We ask at which strain along [1-100] under uniaxial stress the volume per atom of Si2GeSn (R3m) reaches 24.74 Å³, within 0.02 Å³. We answer this with rSCAN calculations in VASP. Calculations are available only at 0, +0.8, +1.6 and +2.4 %.

We start at 0 %. This gives 24.39 Å³. The current result is too low. It is known that stretching a crystal usually gives it more volume. This points to +1.6 %, which yields 24.62 Å³.

The last two runs define a straight line. This line meets the target at about +2.43 %. We use +2.4 %, the nearest available setting, and obtain 24.74 Å³. With this result inside the tolerance, the search stops.